Among 12 crystals of space group I-4m2, one was sought with an elastic constant C11 of 368.0 GPa, within 10.0 GPa. The PBEsol calculations, run in VASP, took one candidate at a time.

Earlier calculations had already given the volume per atom of each candidate, as listed below.

```
candidate   volume per atom (Å³)
HfPdRuSi2                  15.10
TiNbAl2                    16.16
YGa2N3                     13.33
Cd2HgSeS2                  26.16
ZrHf2TiN4                  11.04
Cd5Te4Se                   32.96
CdHg2S3                    25.28
NbAlO4                     11.41
Cd3Te2S                    30.83
AlIn2Sb2As                 30.64
ZnCd2Te3                   32.03
YTaSiGeO8                  11.44
```

The choice of candidates drew on a pattern seen earlier in crystals of space group I-4m2: where the volume per atom was larger, the elastic constant C11 was mostly lower.

TiNbAl2 was calculated first. Its elastic constant C11 came to 193.5 GPa.

That was too low, so the next candidate had a smaller volume per atom: ZrHf2TiN4, with 11.04 Å³. It gave 618.9 GPa.

Joining the last two results with a straight line suggested a volume per atom near 14.06 Å³. YGa2N3, at 13.33 Å³, was the nearest remaining choice and gave 270.5 GPa.

Fitting a straight line to the two latest results gave a volume per atom of about 12.69 Å³. The nearest remaining candidate, YTaSiGeO8 with 11.44 Å³, yielded 370.7 GPa.

This crystal met the target, and the search ended there.